At which biaxial strain in the (010) plane does the density of PtIrSi2 (P2_1/m) reach 12.07 g/cm³, within 0.02 g/cm³? Calculations with PBE in VASP answer this. No setting other than -1, 0, +1 and +2 % can be run.

At 0 %, the starting value is 12.33 g/cm³.

Because stretching a crystal usually lowers its density, a result that is too high points to +2 %. That run gives 12.08 g/cm³.

The result is within tolerance, which ends the search after two runs.